**Finding the biaxial strain in the (001) plane that gives ScAl2 (cubic Laves) a chosen minimum optical phonon frequency**

This section describes a search: at which biaxial strain in the (001) plane does the minimum optical phonon frequency of ScAl2 (cubic Laves) come to 150.8 cm⁻¹, within 1.0 cm⁻¹? The calculations were done with PBEsol, using the unnamed plane-wave code. Only the settings 0, +1.5, +3 and +4.5 % can be computed, and the search is restricted to these values.

The first run, at 0 %, gives 159.6 cm⁻¹.

Because the first run already sat at the end of the range and came out too high, every remaining setting lies on one side of it. We therefore continued with +1.5 % and obtained 150.6 cm⁻¹.

That is within tolerance: +1.5 % gives 150.6 cm⁻¹, against a target of 150.8 cm⁻¹.